### Screening of crystals that contain silicon by effective hole mass

This section describes a search among 13 crystals that contain silicon for an effective hole mass of 1.232 mₑ, with a tolerance of 0.100 mₑ. Calculations are performed with PBE in GPAW, one candidate at a time. These calculations were performed on structures that had already been relaxed at the PBEsol level.

The following table lists the band gap of every candidate, as known from earlier calculations.

```
candidate	band gap (eV)
HfSi5N8 (Pm)	2.976
Y2SiGeO7 (Cm)	4.612
Si2GeSnO8 (Pm)	2.373
ZnSiAs2 (I-42d)	1.173
TiSiC2 (P6_3mc)	1.001
CaCu2SiTe4 (I-42m)	0.866
SiPbS4 (I-4)	0.859
Si2As3PO14 (P1)	2.791
CaSi6N8 (Imm2)	3.207
SiGe3O8 (Immm)	2.285
Si3PbC4 (Cm)	1.563
Si6GeSn3C2 (P3)	0.604
Zn4SiGeO8 (I-4)	2.413
```

For crystals that contain silicon, it is known from earlier results that a larger band gap is mostly accompanied by a larger effective hole mass. This trend is used to select the next candidate.

1. For Si6GeSn3C2, the first candidate, the calculated effective hole mass is 0.332 mₑ.
2. This result is below the target, so a crystal with a larger band gap is taken next: Si3PbC4, whose band gap is 1.563 eV. It gives 0.618 mₑ.
3. From the last two results, a linear estimate points to a band gap of roughly 3.622 eV. Among those left, CaSi6N8 is closest with 3.207 eV. It returns 1.538 mₑ.
4. Drawing a straight line through the last two points, the target should sit near a band gap of 2.660 eV. Si2As3PO14 is nearest among those left, with 2.791 eV, and comes out at 2.398 mₑ.
5. The result for Si2As3PO14 moved away from the target, contrary to the rule of thumb, which shows that the band gap is not the only factor. The search is continued. A smaller band gap is sought in the next candidate because the last result lies above the target. This leads to SiGe3O8, with 2.285 eV, which gives 1.296 mₑ.

This crystal is therefore accepted as the one looked for, and the search is concluded.